**Finding the biaxial strain in the (0001) plane that gives LiCoO2 (R-3m) a chosen minimum direct gap**

This section searches for the biaxial strain in the (0001) plane that brings the minimum direct gap of LiCoO2 (R-3m) to 2.593 eV, to within 0.007 eV, using GLLB-SC calculations in GPAW 26.7.0. The calculations start from structures that had been relaxed beforehand with PBEsol. Calculations can be run only at the settings -1.2, 0, +1.2 and +2.4 %, so the answer has to be taken from among these values.

A first run is made at -1.2 %. It gives 2.641 eV. The first run used a setting at one end of the available range, and its result was too high. Only settings on one side of it remain, so the next run uses +1.2 %, which gives 2.548 eV. A straight line through the last two runs reaches the target at about 0.0 %. The nearest available setting is 0 %, which gives 2.593 eV. Since this falls within the tolerance, the search is complete after three runs.

All runs from the preceding steps appear in the table below, kept in the order in which they were made.

| strain (%) | minimum direct gap (eV) |
|---|---|
| -1.2 | 2.641 |
| 1.2 | 2.548 |
| 0 | 2.593 |